**A target minimum optical phonon frequency among crystals of space group P-4m2**

Which of 9 crystals of space group P-4m2 has a minimum optical phonon frequency of 51.79 cm⁻¹, within 3.00 cm⁻¹? We calculate the minimum optical phonon frequency for one candidate at a time, with PET-OMAD-S in UPET.

For all candidates the mean atomic mass is known in advance. Here it is:

\begin{tabular}{lr}
\hline
candidate & mean atomic mass (u) \\
\hline
ZnCd2HgSe4 & 100.83 \\
GaIn5Bi6 & 158.14 \\
Ni2HN & 33.10 \\
Ni2BrN & 52.82 \\
SiGe2Pb & 95.14 \\
ZnCd2HgTe4 & 125.15 \\
Cd2TeS & 96.12 \\
MgHgS2 & 72.25 \\
ZnCd2HgS4 & 77.38 \\
\hline
\end{tabular}

Earlier results for crystals of space group P-4m2 show that those with a higher mean atomic mass mostly have a lower minimum optical phonon frequency. We use this to guide the choice.

1. The search begins with ZnCd2HgTe4, at a minimum optical phonon frequency of 22.54 cm⁻¹.
2. The result lies below the target. The next candidate needs a lower mean atomic mass. We take ZnCd2HgSe4 (100.83 u) and get 21.60 cm⁻¹.
3. The result for ZnCd2HgSe4 moves away from the target. This goes against the rule of thumb. So the mean atomic mass is not all that counts. The search goes on. We need a higher value, so we move to a lower mean atomic mass. ZnCd2HgS4 has 77.38 u and gives 26.69 cm⁻¹.
4. We need a higher value, so we move to a lower mean atomic mass. MgHgS2 has 72.25 u and gives 52.05 cm⁻¹.

This crystal fits the target of 51.79 cm⁻¹. We end the search here.